# Crystals that contain titanium: screening by density of states near the Fermi level

The aim is a density of states near the Fermi level of 0.164 states/eV per atom, within 0.040 states/eV per atom, among 11 crystals that contain titanium. Each candidate gets its own PBEsol calculation in the unnamed plane-wave code.

Earlier calculations already give the mean nearest-neighbour distance of every candidate, listed below.

| candidate | mean nearest-neighbour distance (Å) |
|---|---|
| TiAl (WC type) | 2.834 |
| TiMoC (I4_1md) | 2.032 |
| TiAl2Cu (P3m1) | 2.658 |
| TiNbCN (I4_1md) | 2.127 |
| TiGaAgRu (I-4m2) | 2.656 |
| TiTa2Mo3 (P4/mmm) | 2.745 |
| ZrTi2C3 (Immm) | 2.177 |
| TiMn2B6 (R-3m) | 1.898 |
| TiAlN2 (P-4m2) | 1.929 |
| Ti2Pd (P4/nmm) | 2.653 |
| TiTaSi3Ge (C2) | 2.550 |

Within crystals that contain titanium, earlier results mostly pair a larger mean nearest-neighbour distance with a higher density of states near the Fermi level. The selection follows this.

A first calculation on TiAl2Cu returns 0.736 states/eV per atom. With the value too high, ZrTi2C3 comes next for its smaller mean nearest-neighbour distance of 2.177 Å, and it gives 0.154 states/eV per atom. Close enough to 0.164 states/eV per atom. This crystal is the one, found after two runs.